Among 13 crystals of space group Pmm2 I want to find one with a mean nearest-neighbour distance of 1.85 Å, within 0.03 Å. The mean nearest-neighbour distance is computed with CHGNet 0.3.0 in the chgnet package for one candidate after another. For every candidate the mean atomic mass is known in advance, as the following table shows.

| candidate | mean atomic mass (u) |
|---|---|
| Zr2HfNbO8 | 48.5 |
| ZrHfTi2Se8 | 83.1 |
| Li2TiWO6 | 34.2 |
| HfTi2Ta3N6 | 75.1 |
| Ga4As3P | 66.8 |
| MoTe3O12 | 41.9 |
| VSn11O24 | 48.4 |
| AlAg6Bi | 110.4 |
| Fe2CoPt2Ir3 | 142.2 |
| ZrHfW2P4 | 95.2 |
| ZrHfPb2O6 | 78.0 |
| AlCu3Ag4 | 81.1 |
| AlGa3P4 | 45.0 |

I rely on a pattern seen earlier for crystals of space group Pmm2: those with a higher mean atomic mass mostly show a larger mean nearest-neighbour distance. Starting with Zr2HfNbO8, I get 2.07 Å. That is too high, so I turn to a crystal with a lower mean atomic mass: Li2TiWO6, at 34.2 u. It gives 1.86 Å. Li2TiWO6 meets the target of 1.85 Å with 1.86 Å, after two runs.